Among 8 films with (0001) faces, we search for one with a work function of 4.23 eV within 0.07 eV, calculating each candidate separately with PBE in VASP. The table below lists the mean nearest-neighbour distance of every candidate, taken from earlier calculations.

| candidate | crystal structure | film | mean nearest-neighbour distance (Å) |
|---|---|---|---|
| LiMg2(0001) | P6_3/mmc | 7.6 Å | 3.10 |
| Y2Al9In(0001) | – | 8 Å, Y at the surface | 2.88 |
| Sm(0001) | hcp | 6.1 Å | 3.68 |
| Mg7In2Au3(0001) | – | 13 Å, In at the surface | 2.80 |
| TaCo3(0001) | R-3m | 4.2 Å | 2.44 |
| Co5Ni2(0001) | – | 14 Å, Ni at the surface | 2.46 |
| Ag(0001) | hcp | 12.1 Å | 2.92 |
| Ca2La(0001) | – | 9 Å, Ca at the surface | 3.77 |

Earlier results for films with (0001) faces show that those with a larger mean nearest-neighbour distance mostly have a smaller work function. This was used to guide the choice of the next candidate.

We start with Ca2La(0001), which gives a work function of 2.84 eV. Too low, so a crystal with a smaller mean nearest-neighbour distance is tried: Y2Al9In(0001), at 2.88 Å, which gives 3.50 eV. Because this is too low, we move to a smaller mean nearest-neighbour distance and calculate Co5Ni2(0001), whose mean nearest-neighbour distance is 2.46 Å. This gives 4.86 eV. A linear estimate from the last two results points to a mean nearest-neighbour distance of about 2.65 Å. The closest remaining candidate is Mg7In2Au3(0001), with 2.80 Å, which gives 4.13 eV. The search ends here without a match. After four runs, the results and the search rule place the mean nearest-neighbour distance of the wanted crystal between 2.46 Å and 2.80 Å, but no remaining candidate falls in that interval. Mg7In2Au3(0001) came closest at 4.13 eV.